Among 11 crystals of two elements, one is sought whose shear modulus equals 105 GPa within 5 GPa. The candidates are calculated one after the other with PBE in SIESTA. The values of volume per atom from earlier calculations are collected in the following table.

| candidate | structure | volume per atom (Å³) |
|---|---|---|
| In2Cd | antifluorite | 28.47 |
| BaLi5 | P6/mmm | 28.24 |
| HfN | NiAs type | 11.83 |
| GaN | zinc blende | 11.94 |
| GaN | rock salt | 9.88 |
| Ir2Sb | antifluorite | 18.75 |
| MgO | zinc blende | 12.45 |
| Al3Cu | P4/mmm | 15.06 |
| LiAg2 | cubic Laves | 20.05 |
| Li3Cu | Cu3Au type | 15.11 |
| Na2Se | P6_3/mmc | 23.35 |

Among crystals of two elements, the shear modulus has in earlier results mostly fallen as the volume per atom rises, and the search is guided accordingly. The search begins with Na2Se. Its shear modulus is calculated to be 6 GPa. The value is too low. Taking HfN next, whose volume per atom is 11.83 Å³ and thus smaller, gives 150 GPa. The last two results suggest, by a linear estimate, a volume per atom of about 15.43 Å³. Li3Cu is closest among those left, at 15.11 Å³. It yields 14 GPa. A straight line through the last two results puts the target at a volume per atom of about 12.92 Å³. Of the crystals left, MgO comes nearest, with 12.45 Å³. It gives 43 GPa. Since the value is too low, a candidate with a smaller volume per atom is chosen, namely GaN (zinc blende) (11.94 Å³). The calculation gives 95 GPa. Since the required volume per atom should lie between 11.83 Å³ and 11.94 Å³, as the results and the guiding rule indicate, and since no untried candidate has a volume per atom in that interval, the search closes without a result. The closest value found was GaN (zinc blende)'s, 95 GPa.